# Tuning the formation energy of Cs2SiP2 (Ibam) by share of P replaced by As

Aim of this experiment: find the share of P replaced by As that brings the formation energy of Cs2SiP2 (Ibam) to -0.4931 eV/atom (tolerance 0.0020 eV/atom). Method: PBEsol, as implemented in GPAW 26.7.0. Each run must use one of the settings 0, 25, 50, 75 and 100 %. Other settings are not available.

The starting point is 50 %, with a result of -0.5029 eV/atom. The result lies below the target. Since one run gives no direction, we probe at 25 % and get -0.5141 eV/atom.

A straight line through the last two runs reaches the target at about 72 %. The nearest available setting is 75 %, which gives -0.4943 eV/atom. This lies within the tolerance around the target of -0.4931 eV/atom, so the search ends after three runs.